Searching crystals that contain selenium for a target band gap

Which of these 10 crystals that contain selenium has a band gap of 1.18 eV, within 0.02 eV? We find out by running PBE+D3 in CP2K on one candidate at a time. We don't relax the structures in these runs. That step uses r2SCAN+D3(BJ), a different method, and happens first.

We start with what we have, the mean atomic mass of every candidate:

| candidate | mean atomic mass (u) |
|---|---|
| Ga4TeSe3 (P2/m) | 80 |
| Al2Ga6Te3Se3S2 (Pm) | 72 |
| Al4Se3S (P3m1) | 47 |
| Sn3Se4S2 (P3m1) | 82 |
| InSe (C2/m) | 97 |
| Sn2SeS3 (Cm) | 69 |
| SnSeS (Pm) | 77 |
| Ga2In2TeSe3 (P3m1) | 92 |
| Ga4In2SeS5 (Cm) | 62 |
| In2SeS (Pm) | 85 |

We lean on a trend from earlier results. In crystals that contain selenium, the ones with a higher mean atomic mass mostly show a smaller band gap, and that tells us where to look.

We start with In2SeS, and its band gap comes out at 0.59 eV.

Since we're below the target, we try Ga4In2SeS5, with its lower mean atomic mass of 62 u. It gives 1.03 eV.

The result is below the target, so we go for a lower mean atomic mass. With Al4Se3S, at 47 u, we get 1.18 eV.

That matches what we want, so this crystal is our answer.